Runs with vdW-DF-cx in SIESTA 5.4.2 are used to locate the biaxial strain in the (010) plane at which the minimum direct gap of BN (Fmm2) equals 4.44 eV, within 0.01 eV. Only the following settings are open for runs: -1, -0.5, 0, +0.5 and +1 %.

Initial setting 0 %. Result: 4.40 eV. Result too low, direction unknown from one point. Run at -1 % gives 4.48 eV. A straight line through the last two runs reaches the target at about -0.50 %. Nearest available setting -0.5 %: 4.44 eV. That meets the target 4.44 eV within tolerance. Search stopped after three runs.